In this section I look for the biaxial strain in the (0001) plane that brings the strain normal to the plane of Sc4Al2CuIr (R-3m) to 0.23 %, within 0.05 %, with calculations done in VASP at the PBE level. Only the settings -1, -0.5, +0.5 and +1 % were available for the runs.

The search begins at −1 %, where the result is 0.51 %. It is known that a crystal that is stretched in a plane usually gets thinner across it. As the current value was too high, this pointed towards −0.5 %, and that run returned 0.24 %. This is close enough to the target of 0.23 %, so the search ended after two runs.